To answer at which pressure the density of LiMg (CsCl type) reaches 1.370 g/cm³ within 0.010 g/cm³, runs with revPBE in VASP 6.6.1 are carried out. Only the settings 0, 1.5, 3 and 6 GPa were available for the runs.

At 0 GPa, the first run yields 1.242 g/cm³. It is known that pressure raises the density. With the present value too low, the next run therefore uses 1.5 GPa, which yields 1.312 g/cm³. Linear estimation from the last two runs gives about 2.7 GPa. Of the available settings, 3 GPa lies nearest, and it yields 1.373 g/cm³. The tolerance is satisfied at this point, which concludes the search.